Strain along [0001] under uniaxial stress required for a target transverse strain in Fe2S3 (R-3c)

This record addresses the following question: at which strain along [0001] under uniaxial stress does the transverse strain of Fe2S3 (R-3c) reach 0.367 %, within 0.080 %? The answer is determined by calculations with PBE in SIESTA 5.4.2. Results exist for the settings -3, -1.5, +1.5 and +3 % only. Intermediate settings were not computed.

Starting at +3 %, the value obtained is −0.812 %.

As a crystal that is stretched in one direction usually shrinks across it, and the value obtained so far was too low, the search continued with −1.5 %. The result was 0.356 %.

This is within the tolerance, and the search ends here.